Target: an elastic constant C33 of 116 GPa ± 4 GPa, among 10 crystals that contain antimony. Each elastic constant C33 is calculated individually with MACE-MPA-0 in MACE. The volume per atom of each candidate is known from earlier calculations:

```
candidate      structure  volume per atom (Å³)
Sc5PtSb3        P6_3/mcm                  21.7
HgSiSbN             P3m1                  21.9
Mg4PbSb2P2        P4/mmm                  27.4
ZnAlSbSe             R3m                  27.0
Mn3Cu3SbP2           P-6                  14.2
InAg5SbO6           P312                  14.7
ZrZn4Sb2As2       P4/mmm                  22.8
LiZn3SbO6           R-3c                  12.1
Lu4CoNiPt2Sb4        R3m                  21.7
AlGa4In3Sb8         P3m1                  32.1
```

For crystals that contain antimony, earlier results link a larger volume per atom to a lower elastic constant C33 in most cases. This trend guides which candidate is tried next. For InAg5SbO6, the first candidate, the calculated elastic constant C33 is 203 GPa. Since the value is too high, we choose ZnAlSbSe, whose volume per atom is larger at 27.0 Å³. The result is 99 GPa. Joining the last two results by a straight line gives a volume per atom of about 25.0 Å³. ZrZn4Sb2As2, with 22.8 Å³, is nearest among those left and yields 113 GPa. This is the crystal the search was looking for.